At which biaxial strain in the (001) plane does the volume per atom of Pb6Te3Se2S (C2/m) come to 30.967 Å³, within 0.050 Å³? Calculations with PBEsol in VASP answer this. Calculations can be run only at the following settings: 0, +1.2, +2.4 and +3.6 %.

A first run at +3.6 % gives 31.250 Å³.
With the result too high, the choice of the next setting follows from the fact that stretching a crystal usually gives it more volume. Running +1.2 % gives 30.660 Å³.
From the last two runs, a linear estimate places the target near +2.4 %. The run at +2.4 %, the nearest available setting, gives 30.963 Å³.
The value falls within the tolerance of the target, which completes the search in three runs.

For reference, all runs are collected in the following table in the order they were made.

```
strain (%)  volume per atom (Å³)
3.6                       31.250
1.2                       30.660
2.4                       30.963
```